## Selecting from crystals that contain cobalt by Young's modulus

The aim is to find, among 9 crystals that contain cobalt, a crystal whose Young's modulus is 167.40 GPa to within 3.00 GPa. Candidates are calculated one after another using PET-OMat-S in UPET.

Values of the volume per atom, known from earlier calculations, are listed for all candidates below.

```
candidate            volume per atom (Å³)
CoNiPdPt (P4mm)                     13.30
CoNiSn2 (P4/mmm)                    15.96
YHfCo11 (Imm2)                      12.74
Fe4Co2SiGe (Pmn2_1)                 11.37
TiCoNi3Si10 (R3m)                   13.85
Ti2CoW (P4/mmm)                     14.65
SrCo2SeC (I4mm)                     15.50
Co2PtIrSi4 (Pm)                     13.28
Ti2Al3Co3 (P-4m2)                   13.35
```

Previous calculations on crystals that contain cobalt show that a lower Young's modulus is mostly found together with a larger volume per atom. The next candidate is chosen with this in mind.

For the first candidate, Ti2Al3Co3, the Young's modulus comes out as 137.48 GPa.

The last value being too low, YHfCo11 follows, with a smaller volume per atom of 12.74 Å³. It returns 166.29 GPa.

This crystal therefore meets the requirement, and the search concludes after two runs.